# Search over biaxial strain in the (001) plane for the target effective hole mass of RbBr (rock salt)

The goal is the biaxial strain in the (001) plane that brings the effective hole mass of RbBr (rock salt) to 1.387 mₑ, with a tolerance of 0.007 mₑ. The runs use PBEsol in VASP. For this question, the workflow performs runs at -1, 0, +1 and +2 % and at no intermediate setting.

Starting at 0 %, the calculation gives 1.333 mₑ. The first result falls short of the target, but one point does not fix the direction. A run at +1 % gives 1.368 mₑ. A straight line through the last two runs reaches the target at about +1.5 %. The nearest available setting is +2 %, which gives 1.404 mₑ. Both neighbouring settings, +1 % and +2 %, miss the tolerance, although their results lie on either side of the target of 1.387 mₑ. Of the two, +2 % is closer, with 1.404 mₑ. A linear estimate puts the target at about +1.5 %.

The table below gives each run in turn, in the order in which it was made.

```
strain (%)  hole mass (mₑ)
0                    1.333
1                    1.368
2                    1.404
```